For TiAl (P4/mmm), the pressure is to be found at which the density equals 3.933 g/cm³ to within 0.010 g/cm³. The question is answered by calculations with PBE, using Quantum ESPRESSO. No settings other than 0, 3, 6 and 9 GPa were considered in the calculations.

The first run, at 6 GPa, gives 4.022 g/cm³. The next run used 3 GPa, which gave 3.931 g/cm³. This setting was chosen on the side indicated by physics, since pressure raises the density and the preceding value was too high. This value lies within the tolerance, so the search was concluded after two runs.